## Hunting through crystals that contain selenium for a target mean nearest-neighbour distance

Which of 9 crystals that contain selenium has a mean nearest-neighbour distance of 2.519 Å, within 0.008 Å? I calculated the mean nearest-neighbour distance with PBE+D3(BJ) in the unnamed code, one candidate at a time.

The table gives the mean atomic mass of each candidate, which I knew beforehand:

```
candidate    structure  mean atomic mass (u)
VWSeS3            P3m1                  68.3
GeSnSe4          P-3m1                  84.5
HfTaSeS3          P3m1                  89.1
Zr3SnSe7S         P3m1                  81.4
ZnBeTeSe          Pmm2                  70.2
Ge3Se2S4         P-3m1                  56.0
Al2Tl2Se3S        P3m1                  91.5
BiSb3TeSe4S         Cm                 105.0
TeSe5               P1                  87.1
```

Among crystals that contain selenium, earlier results suggest that a higher mean atomic mass mostly goes with a larger mean nearest-neighbour distance. That gave me a way to choose.

I started with VWSeS3, which gives 2.393 Å. The value is too low, so the next candidate has a higher mean atomic mass: TeSe5, at 87.1 u, giving 2.488 Å. Fitting a straight line to the last two results suggests a mean atomic mass of about 93.2 u. The nearest remaining candidate, Al2Tl2Se3S with 91.5 u, gives 2.557 Å. The linear estimate from the last two results is a mean atomic mass of about 89.1 u. HfTaSeS3, with 89.1 u, is nearest among those left and gives 2.523 Å. So this is the crystal the search was meant to find.